The task is to find, among 9 crystals that contain indium, a crystal whose band gap is 0.75 eV within 0.07 eV. Each candidate is calculated in turn with PBEsol, using Quantum ESPRESSO 7.5. Before these calculations, all structures were relaxed with a different method, PBE.

The following table gives the known mean atomic mass for every candidate.

| candidate | structure | mean atomic mass (u) |
|---|---|---|
| Al2GaInN4 | P3m1 | 36.82 |
| InSn | P4/mmm | 116.76 |
| ScAlInN3 | Imm2 | 38.13 |
| In3Ag5O4 | C2/m | 78.98 |
| AlInSbAs | R3m | 84.62 |
| ScInCu2O4 | P-31m | 43.86 |
| Sc3InO6 | Cm | 34.57 |
| InCuAg | R3m | 95.41 |
| GaInP2 | Pmn2_1 | 61.62 |

Earlier results for crystals that contain indium show that those with a higher mean atomic mass mostly have a smaller band gap. This guides the choice of the next candidate. First comes Al2GaInN4, whose band gap is 1.11 eV. This is too high, so the next candidate has a higher mean atomic mass: ScInCu2O4, at 43.86 u. It gives 1.12 eV. The rule of thumb fails for ScInCu2O4, whose result moved away from the target. The mean atomic mass is therefore not the only thing that counts. With the result above the target, we chose GaInP2, which had a higher mean atomic mass at 61.62 u, and got 0.71 eV. This crystal is the one sought, and the search ends.